Finding a target density among crystals that contain aluminium

This part of the data set asks which of 8 crystals that contain aluminium has a density of 2.55 g/cm³, within 0.10 g/cm³. The density is calculated for one candidate at a time with PBE in VASP 6.6.1.

Each candidate's mean atomic mass was available from the start and is listed below.

```
candidate         mean atomic mass (u)
AlClF2 (I4/mmm)                   25.1
Al3BAs4 (Pmm2)                    48.9
AlB3Sb4 (C2)                      68.3
Al3W (ReO3 type)                  66.2
Al3H8 (P-3m1)                      8.1
LiAl2 (P6/mmm)                    20.3
Al4Pt (Pm-3m)                     60.6
AlAu2 (P4/nmm)                   140.3
```

Within crystals that contain aluminium, previous results show a link between the two properties: a higher mean atomic mass mostly means a higher density. The next candidate is chosen with this in mind.

For the first candidate, Al3H8, the calculation gives 1.43 g/cm³. Too low, so the next choice is LiAl2, whose mean atomic mass is higher (20.3 u). The result is 1.88 g/cm³. By a linear estimate from the last two results, the target corresponds to a mean atomic mass near 38.5 u. The closest remaining candidate is Al3BAs4 (48.9 u), which yields 3.87 g/cm³. A linear estimate from the last two results places the target near a mean atomic mass of 29.9 u. The closest remaining candidate is AlClF2, at 25.1 u. It gives 2.32 g/cm³. This search did not find a matching crystal in four runs. Its results, read together with the search rule, place the wanted mean atomic mass between 25.1 u and 48.9 u. No untried candidate has a mean atomic mass within those bounds. The closest value obtained was 2.32 g/cm³, for AlClF2.